Among 13 crystals of space group Fm-3m, a crystal with a refractive index of 2.12 (tolerance 0.03) was sought. Each candidate was calculated in turn with PBEsol in the unnamed code.

From earlier calculations, the minimum direct gap was available for every candidate:

```
candidate  minimum direct gap (eV)
Mg2TaAlO6                     1.65
K2TaNbO6                      1.80
Ba2TiPbO6                     1.67
Sr2LaNbO6                     3.12
Ba2TiSnO6                     3.07
Cs2ZrI6                       1.69
Ba2HfTiO6                     2.49
Sr2NbGaO6                     3.38
Sr2TaAlO6                     3.65
GeF3                          4.12
Cs2ZrF6                       7.25
Ca2TiSnO6                     3.24
Na6CdBr8                      3.34
```

For crystals of space group Fm-3m, earlier results indicated that the refractive index was mostly lower where the minimum direct gap was larger. The search made use of this.

The first candidate was Sr2NbGaO6, with a refractive index of 2.19. To bring the value down, a larger minimum direct gap was needed. Sr2TaAlO6, at 3.65 eV, was calculated and returned 2.09. The requirement was met, and no further crystals were examined.